### A chosen in-plane stress for HfMo2N3 (P-6m2), reached by varying the biaxial strain in the (0001) plane

The question is at what biaxial strain in the (0001) plane the in-plane stress of HfMo2N3 (P-6m2) equals 6.47 GPa, give or take 1.00 GPa. Each run is an r2SCAN calculation in VASP. Calculations can be done at -2.4, -1.2, +1.2 and +2.4 % and at no other setting.

Run one is at +2.4 % and yields 11.31 GPa. We are too high at the moment. Since more stretching needs more tensile stress, +1.2 % is the sensible next step. It comes out at 6.14 GPa. This meets the target, and we stop. For exactly 6.47 GPa, interpolation between the runs gives roughly +1.28 %.